**Locating a target minimum direct gap among crystals of space group R-3m**

Among 13 crystals of space group R-3m, the one with a minimum direct gap of 1.64 eV, within 0.20 eV, was sought. The minimum direct gap was calculated for one candidate at a time at the PBE level with Quantum ESPRESSO 7.5.

For each candidate, the formation energy obtained in earlier calculations is summarized in the table below.

```
candidate    formation energy (eV/atom)
Ca2AsF                          -1.9705
Zr4HfO10                        -3.3798
NaYSe2                          -1.7229
Hf2Sn3O10                       -2.1489
K4NaCl5                         -1.9552
Sc4AlN5                         -1.7372
Cs2ZrZn3F12                     -2.8442
LaAuO2                          -2.1957
SrZrN2                          -1.3357
LiScF4                          -3.4943
KNaCl2                          -1.9025
CsNaCl2                         -1.8695
YSc3Al4N8                       -1.3982
```

The choice of the next candidate was based on earlier results for crystals of space group R-3m, according to which a higher formation energy is mostly accompanied by a smaller minimum direct gap. The first candidate was Cs2ZrZn3F12, for which a minimum direct gap of 3.83 eV was obtained. This result is too high, so a crystal with a higher formation energy was chosen next: Ca2AsF, whose formation energy is -1.9705 eV/atom. It gave 0.85 eV. A straight line through the last two results put the target at a formation energy of about -2.2021 eV/atom. Of the candidates left, LaAuO2 came nearest, at -2.1957 eV/atom, and gave 2.73 eV. Fitting a straight line to the last two results pointed to a formation energy of about -2.0651 eV/atom. Next was Hf2Sn3O10, with -2.1489 eV/atom, the nearest available. Result: 1.73 eV. Agreement within the tolerance was thereby obtained, and the search among the crystals was ended after four runs.